Finding a crystal with a chosen effective electron mass among crystals of three elements

This section searches 9 crystals of three elements for an effective electron mass of 0.41 mₑ, with a tolerance of 0.06 mₑ. The effective electron mass is calculated for each candidate in turn, with PBEsol in VASP. The table below lists the band gap of every candidate, taken from earlier calculations.

| candidate | band gap (eV) |
|---|---|
| Li3NbO4 (Pnma) | 5.15 |
| AlGa2As3 (P6_3mc) | 0.70 |
| Si3PbC4 (Amm2) | 0.55 |
| AlAgTe2 (I-42d) | 1.10 |
| LiZnAs (half-Heusler) | 0.68 |
| ScNbS4 (I-4) | 1.68 |
| LuNbO4 (P2/c) | 3.34 |
| ZnCd3Te4 (P-43m) | 0.75 |
| LiGaS2 (P-3m1) | 1.38 |

Among crystals of three elements, a larger band gap has mostly gone with a larger effective electron mass in earlier results, and the search uses this as a guide.

Starting with LuNbO4, the effective electron mass comes out at 2.09 mₑ. That is too high, so a crystal with a smaller band gap comes next: Si3PbC4, whose band gap is 0.55 eV. It gives 0.30 mₑ. On a straight line through the two latest results, the target corresponds to a band gap near 0.72 eV. Next is AlGa2As3, the closest of those left at 0.70 eV. It gives 0.05 mₑ. Contrary to the rule of thumb, AlGa2As3 took the value further from the target. The band gap is evidently not the only factor, and the search goes on. To bring the value up, a crystal with a larger band gap is chosen: LiGaS2, at 1.38 eV. It gives 0.38 mₑ. This is the crystal the search was looking for, found after four runs.